### Ionisation energy as a selection criterion for films that contain germanium

From a set of 9 films that contain germanium, a crystal with an ionisation energy of 4.648 eV, allowing a deviation of 0.060 eV, is to be found. Each candidate is calculated individually in GPAW at the MS2 level. The crystal structures used here had been relaxed beforehand with PBEsol. For each candidate, the band gap obtained in earlier calculations is shown below.

\begin{tabular}{lrrr}
\hline
candidate & crystal structure & film & band gap (eV) \\
\hline
Ge3SnTe4(010) & Cm & 10.6 Å & 0.4 \\
Ge3Cl(111) & – & 10 Å, H-capped, Cl at the surface & 0.7 \\
ZnGeN2(010) & Pna2\_1 & 9.6 Å & 1.8 \\
TiGeO4(001) & I4\_1/a & 10.2 Å & 3.0 \\
GeSn(110) & zinc blende & 10.8 Å, H-capped & 0.8 \\
SiGe3(11-20) & P3m1 & 5.9 Å, H-capped & 2.4 \\
SiGe(11-20) & R-3m & 7.9 Å, H-capped & 1.6 \\
GeTe(100) & – & 12 Å, Ge at the surface & 0.4 \\
Ge3H(111) & – & 10 Å, H-capped, H at the surface & 0.8 \\
\hline
\end{tabular}

Among films that contain germanium, earlier results show that the ionisation energy is mostly higher where the band gap is larger. The candidates are chosen with this in mind.

As the first candidate, TiGeO4(001) is calculated, and its ionisation energy comes out as 7.424 eV. This result is above the target, so a crystal with a smaller band gap is taken next: Ge3SnTe4(010), whose band gap is 0.4 eV. It gives 4.655 eV. This crystal is therefore accepted as the one looked for, and the search is concluded.